Runs at different values of the share of Ge replaced by Sn were performed with PET-OMat-S in UPET in order to bring the bulk modulus of Si5Ge3 (Amm2) to 58.91 GPa, within 0.70 GPa. Only the settings 0, 33.3, 66.7 and 100 % could be sampled in the runs.

Starting at 66.7 %, the calculation yields 65.64 GPa.

The result exceeds the target. The direction of change cannot be inferred from one run alone, so a second run is made at 100 %. It gives 59.00 GPa.

The result therefore agrees with the target of 58.91 GPa within the tolerance, so no further runs were made. In total, two runs were required.